Which of 8 crystals of space group P-62m that contain platinum reaches a density of states near the Fermi level of 0.500 states/eV per atom? A deviation of up to 0.040 states/eV per atom is accepted. The candidates are calculated one after the other, using LDA in VASP.

Earlier calculations give the volume per atom for every candidate. The table lists them.

| candidate | volume per atom (Å³) |
|---|---|
| GaPt2 | 14.5 |
| Pt6SiGe2 | 14.7 |
| YInPt | 20.6 |
| YGaPt | 18.6 |
| YMgPt | 20.2 |
| Pt5Mo | 14.8 |
| CeInPt | 21.4 |
| PdPtSi | 14.0 |

Earlier results cover crystals of space group P-62m that contain platinum. Within this group, the density of states near the Fermi level is mostly higher when the volume per atom is larger. This trend guides the next choice.

The search starts with CeInPt. The calculated density of states near the Fermi level is 1.530 states/eV per atom.

The value lies above the target. So the next candidate should have a smaller volume per atom. GaPt2 is chosen, at 14.5 Å³. Its result is 0.479 states/eV per atom.

The condition is fulfilled by this crystal. No further candidates are examined.